The runs below seek the share of W replaced by Mo at which WTeS (single layer) has a band gap of 1.083 eV, within 0.010 eV. All of them were carried out with PBE in GPAW. Runs can be carried out at 0, 25, 50, 75 and 100 % and at no other settings.

The initial run is made at 100 % and gives 1.023 eV. The search began at one end of the settings, where the result turned out too low. Only one direction was left open after that, and the following run, at 50 %, gave 1.104 eV. The target now lies between the results at 50 % and 100 %, so the next run is at 75 %, between the two, and gives 1.055 eV. No setting met the tolerance. 50 % and 75 % are neighbouring settings whose results lie on either side of the target of 1.083 eV, but neither comes close enough. The closer of the two is 50 %, with 1.104 eV, and a straight line between the two results reaches the target at about 61 %.